Here the task is to find the biaxial strain in the (0001) plane that brings the band gap of ScAlN2 (P3m1) to 2.76 eV, with a tolerance of 0.02 eV. The runs are done with PBE in VASP. My calculations are limited to the following settings: -4.5, -3, -1.5 and 0 %.

The first run, at 0 %, gives 3.13 eV. My first run used a setting at one end of the range, and the value came out too high. That leaves settings on one side only, so I try −3 % next, which gives 2.88 eV. A straight line through the last two runs reaches the target at about −4.4 %. The nearest setting available is −4.5 %, which gives 2.76 eV. That meets the target 2.76 eV within the tolerance, and I stop.

All the runs I went through are set out below in the order in which they were done.

```
strain (%)  band gap (eV)
0                    3.13
−3                   2.88
−4.5                 2.76
```